The question here is at which biaxial strain in the (010) plane the volume per atom of Cd2Ag3BiO6 (C2/m) reaches 15.400 Å³, within 0.020 Å³. Calculations with PBEsol in the unnamed plane-wave code are used to answer it. Within this work, runs are possible at -3, -2, -1 and 0 % and at no other settings.

First, 0 % is tried, giving 15.533 Å³. It is known that stretching a crystal usually gives it more volume. With the present value too high, the next run therefore uses -1 %, which yields 15.404 Å³. The tolerance is satisfied at this point, which concludes the search.